The task is to find which of 13 crystals that contain tin has a density of states near the Fermi level of 0.38 states/eV per atom, within 0.02 states/eV per atom. The density of states near the Fermi level is calculated for one candidate at a time with LDA in GPAW. Before these calculations, all structures had been relaxed with rVV10. Each candidate's mean atomic mass is available in advance and appears in the table below.

| candidate | structure | mean atomic mass (u) |
|---|---|---|
| VSnS4 | P-3m1 | 49.65 |
| Si3GeSnC3 | P3m1 | 38.95 |
| CdGe2SnO5 | P3m1 | 50.71 |
| Si3Sn2Pb2C3 | P3m1 | 77.21 |
| WSnSe4 | P3m1 | 103.07 |
| Si3Ge2SnC2 | P3m1 | 46.53 |
| TiSnPb2S6 | Pmm2 | 77.33 |
| NbSnTeSe3 | P3m1 | 96.02 |
| ReSnS4 | P-6m2 | 72.19 |
| HfSnTe2Se2 | P2/m | 118.39 |
| Sn2TeSe2S | P3m1 | 92.50 |
| SiSnTe | P4/nmm | 91.46 |
| SnC | P3m1 | 65.36 |

Earlier results for crystals that contain tin show that those with a higher mean atomic mass mostly have a higher density of states near the Fermi level. The search uses this to choose the next candidate. Calculation of Sn2TeSe2S comes first and gives 0.56 states/eV per atom. With the value too high, ReSnS4 follows, with a lower mean atomic mass of 72.19 u. It yields 0.39 states/eV per atom. ReSnS4 meets the target of 0.38 states/eV per atom with 0.39 states/eV per atom, after two runs.